This search looked for a crystal among 14 germanium-doped crystals whose maximum gap near the Fermi level came to 2.9 eV within 0.1 eV, calculating each candidate in turn with LDA in VASP.

Values of the distance to the site's neighbours, taken from earlier calculations, were available for all candidates and are listed below.

```
candidate  crystal structure                             defect  mean distance to neighbours (Å)
Al3AsP2                I-4m2         Ge-doped, cell of 30 atoms                           2.3766
In2O3                   R-3c         Ge-doped, cell of 40 atoms                           1.9586
GaAlAs2                  R3m         Ge-doped, cell of 28 atoms                           2.4100
Al3GaSb4               P-4m2         Ge-doped, cell of 32 atoms                           2.4517
Mg3P2                   Ia-3         Ge-doped, cell of 40 atoms                           2.6256
BN                         –  Ge-doped, sheet, cell of 32 atoms                           1.8034
SiC                 wurtzite         Ge-doped, cell of 36 atoms                           2.1734
GaIn5P6                   Pm         Ge-doped, cell of 24 atoms                           2.3925
Ag2SiTeO6                 R3         Ge-doped, cell of 40 atoms                           1.9018
CsZnBP2O8                P-1         Ge-doped, cell of 26 atoms                           1.7437
Mg2NbAlO6                 R3         Ge-doped, cell of 40 atoms                           1.9400
Al2AsP                  P3m1         Ge-doped, cell of 32 atoms                           2.4382
SnPbBi2O6                 R3         Ge-doped, cell of 40 atoms                           1.9220
YAlGaN3                   Cm         Ge-doped, cell of 36 atoms                           1.8576
```

Since earlier results for germanium-doped crystals had mostly paired a larger distance to the site's neighbours with a smaller maximum gap near the Fermi level, this relation was used to pick the next candidate.

The first candidate was Ge-doped In2O3, with a maximum gap near the Fermi level of 1.1 eV.

This was too low, so a crystal with a smaller distance to the site's neighbours came next: Ge-doped CsZnBP2O8, with 1.7437 Å. It gave 4.8 eV.

From the last two results, a straight line gave a distance to the site's neighbours of roughly 1.8541 Å for the target. Ge-doped YAlGaN3, with 1.8576 Å, was nearest among those left and gave 2.0 eV.

The linear estimate from the last two results pointed to a distance to the site's neighbours of about 1.8210 Å, and Ge-doped BN, whose distance to the site's neighbours was 1.8034 Å, came closest of the remaining crystals. It gave 2.9 eV.

This crystal met the tolerance, and the search stopped after four runs.